The mean nearest-neighbour distance of Si3SnO8 (C2/m) is to be brought to 1.8247 Å, within 0.0010 Å, by choice of the strain along [010] under uniaxial stress. Runs at several settings are calculated with PET-OMat-S in UPET. Runs may be carried out at -2, -1, 0, +1 and +2 %, and at no other settings.

At 0 %, a value of 1.8165 Å is found in the first run. Because stretching a crystal usually moves its atoms apart, a value that is too low indicates on which side the next setting should lie. The setting +1 % was taken and yielded 1.8251 Å. This result is accepted, as it falls within the tolerance of the target. The search required two runs.